**Picking a crystal by its density of states near the Fermi level from crystals that contain indium**

Suppose we need a density of states near the Fermi level of 0.43 states/eV per atom, within 0.01 states/eV per atom, and have 10 crystals that contain indium to choose from. Using PBE in the unnamed plane-wave code, we calculate the density of states near the Fermi level of one candidate after another. We start from the mean nearest-neighbour distance values of the candidates, which come from earlier calculations:

```
candidate           mean nearest-neighbour distance (Å)
GaIn6Sb (P-6m2)                                  3.3096
GaInSe2 (P4/mmm)                                 2.8685
MgIn3 (P4/mmm)                                   3.2308
Li2In (Cmcm)                                     2.8293
InAu2Sb (P2_1/m)                                 2.8385
LaInBi (I4_1md)                                  3.1424
InAu2Sb2 (I4/mmm)                                2.9799
LaIn3 (Cu3Au type)                               3.3881
InCu (R-3m)                                      2.7956
In2NiAg (F-43m)                                  2.8981
```

In earlier results for crystals that contain indium, the density of states near the Fermi level mostly rises with the mean nearest-neighbour distance, so a larger mean nearest-neighbour distance points to a higher density of states near the Fermi level. This guides our choice.

1. The calculation for LaIn3, the first candidate, gives 0.53 states/eV per atom.
2. Too high. We pick a crystal with a smaller mean nearest-neighbour distance, LaInBi (3.1424 Å), and get 0.54 states/eV per atom.
3. Against the rule of thumb, LaInBi took us away from the target. The mean nearest-neighbour distance alone does not decide the result, so the search goes on. To come down, we choose InAu2Sb, whose mean nearest-neighbour distance is smaller, at 2.8385 Å. Its result is 0.43 states/eV per atom.

After three runs, InAu2Sb reaches 0.43 states/eV per atom, which meets the target of 0.43 states/eV per atom.